The aim here is to find at which biaxial strain in the (0001) plane the strain normal to the plane of SiPbAs2 (R3m) comes to -0.750 %, within 0.080 %. I answer this with MACE-MPA-0+D3(BJ) calculations in MACE. Calculations can be carried out only at the following settings: -1.5, -0.75, +0.75 and +1.5 %.

I began at -0.75 % and obtained 0.423 %. Given that a crystal that is stretched in a plane usually gets thinner across it, and that the value so far was too high, the appropriate next setting was +1.5 %. At this setting I found -0.751 %. The result agrees with the target within the tolerance, and the search was complete after two runs.